The aim here is to find, among 12 films with (010) faces, one with a surface energy of 0.739 J/m² to within 0.040 J/m². Each candidate gets its own MACE-MPA-0+D3(BJ) calculation in MACE 0.3.16, one after the other.

For each candidate, the mean nearest-neighbour distance is known from calculations done before. The values are:

```
candidate       crystal structure    film  mean nearest-neighbour distance (Å)
Cu2GeSe3(010)                  Cc  11.9 Å                                2.373
TiVO4(010)                 Pmn2_1  11.1 Å                                1.849
MgZn2O3(010)                 Imm2  19.4 Å                                1.959
LaNbO4(010)                  C2/c  11.4 Å                                1.972
Ga3In2As5(010)                 Cm   6.2 Å                                2.485
TiGeO4(010)                  Cmmm   6.4 Å                                1.854
GaInN2(010)                Pmc2_1  11.7 Å                                1.992
GaAlN2(010)                    Cm   6.3 Å                                1.853
Ga5AsP4(010)                   Cm   5.9 Å                                2.336
InSe(010)                    Pnnm  16.6 Å                                2.696
Cu2GeS3(010)                   Cc  11.3 Å                                2.232
CaCl2(010)                   Pnnm  16.0 Å                                2.701
```

Previous calculations on films with (010) faces show a pattern: where the mean nearest-neighbour distance is larger, the surface energy is mostly lower. This steers our choice.

First up is LaNbO4(010), with a surface energy of 1.165 J/m².

Too high. Going to a larger mean nearest-neighbour distance, we tried Cu2GeS3(010) (2.232 Å) and got 0.748 J/m².

This is the one we were looking for, found after two runs.